## Looking through crystals that contain bismuth for a given effective hole mass

Which of these 8 crystals that contain bismuth has an effective hole mass of 0.670 mₑ, within 0.020 mₑ? We find out by running r2SCAN+D4 in the unnamed plane-wave code on one candidate at a time.

From earlier calculations we already have the minimum direct gap of each candidate, and we put them in a table.

```json
[
  {"candidate": "LaBiTeO2 (I4mm)", "minimum direct gap (eV)": 1.6},
  {"candidate": "Bi2Te3 (R3m)", "minimum direct gap (eV)": 0.6},
  {"candidate": "Bi2TeSeS (R3m)", "minimum direct gap (eV)": 1.3},
  {"candidate": "Bi2SCl2O (P-4m2)", "minimum direct gap (eV)": 1.9},
  {"candidate": "BiSbSe3 (R3m)", "minimum direct gap (eV)": 0.4},
  {"candidate": "Bi3SbTe3Se3 (R3m)", "minimum direct gap (eV)": 0.5},
  {"candidate": "CaMg2Bi2 (P-3m1)", "minimum direct gap (eV)": 1.2},
  {"candidate": "Al4BiSbAs2 (R3m)", "minimum direct gap (eV)": 0.4}
]
```

Earlier results for crystals that contain bismuth show that those with a larger minimum direct gap mostly have a larger effective hole mass. We use that to pick which candidate to try.

We try Bi2Te3 first and find 0.244 mₑ.

That is too low, so we pick a crystal with a larger minimum direct gap: LaBiTeO2, at 1.6 eV, which gives 0.607 mₑ.

The linear estimate from our last two results points to a minimum direct gap of about 1.8 eV. We take Bi2SCl2O, nearest at 1.9 eV, and get 0.747 mₑ.

We stop the search at this point. Every result so far, read together with the search rule, points to a minimum direct gap from 1.6 eV to 1.9 eV. None of the remaining candidates sits in that interval. Of everything we computed, LaBiTeO2 comes closest with 0.607 mₑ.